### Selection from crystals of two elements by formation energy

One candidate at a time, the formation energy of 12 crystals of two elements is calculated with revPBE in ABINIT until one comes to −0.31 eV/atom, within 0.05 eV/atom. Earlier calculations give the volume per atom of each candidate:

```
candidate           volume per atom (Å³)
SiO2 (I4_1/amd)                      8.9
CaSi2 (P6/mmm)                      20.9
NbP (zinc blende)                   22.1
ScZr3 (Cu3Au type)                  23.8
AlRh (CsCl type)                    13.7
TaN (WC type)                       11.0
NbP (I4_1md)                        16.2
NbP (WC type)                       16.2
NbN (WC type)                       11.0
BeAl (WC type)                      13.0
VN (WC type)                         8.7
YZr3 (Cu3Au type)                   25.5
```

Earlier results for crystals of two elements show that those with a larger volume per atom mostly have a higher formation energy. This guides the choice.

First calculated: NbP (zinc blende), at −0.08 eV/atom. The value is above the target, so CaSi2 comes next. Its volume per atom, 20.9 Å³, is smaller, and its result is −0.28 eV/atom. This is the crystal that was looked for, after two runs.